Here we search 14 crystals that contain niobium for one with a density of states near the Fermi level of 0.324 states/eV per atom, accepting a deviation of 0.040 states/eV per atom. The calculations, made one candidate at a time, use PBE in VASP 6.6.1. Earlier calculations have already given the volume per atom of every candidate. These values are collected in the following table.

| candidate | volume per atom (Å³) |
|---|---|
| ScNbTe2 (P-3m1) | 23.033 |
| ScNbB4 (Pmmm) | 9.489 |
| Ta5Nb (Pmmm) | 18.566 |
| Nb4CN3 (Pm-3m) | 10.903 |
| NbAlRhRu (P4mm) | 14.793 |
| Zr2NbMo2C5 (I4/mmm) | 11.572 |
| TaNb3N4 (Pmm2) | 10.727 |
| HfNb (R-3m) | 20.400 |
| TaNbMo (I4mm) | 17.334 |
| NbCoRuMo (Pmmm) | 14.441 |
| Nb2Mn (P-3m1) | 15.613 |
| BaSc2NbO6 (R32) | 13.718 |
| YHfNbAl (Pmm2) | 21.605 |
| NbMnP2 (P-3m1) | 14.431 |

Earlier results for crystals that contain niobium show that those with a larger volume per atom mostly have a higher density of states near the Fermi level. We use this trend to guide our choice.

The first candidate is ScNbB4, with a calculated density of states near the Fermi level of 0.122 states/eV per atom. Because this is too low, the next run is for Nb4CN3, a crystal with a larger volume per atom (10.903 Å³). It yields 0.477 states/eV per atom. The last two results define a straight line, which reaches the target at a volume per atom of approximately 10.294 Å³. The remaining candidate nearest to this is TaNb3N4, with 10.727 Å³, and it gives 0.203 states/eV per atom. After three runs, the search can be brought to a close. The results so far, read together with the guiding rule, place the volume per atom of the wanted crystal between 10.727 Å³ and 10.903 Å³. None of the candidates not yet tried lies in this interval. The nearest value obtained was that of TaNb3N4, at 0.203 states/eV per atom.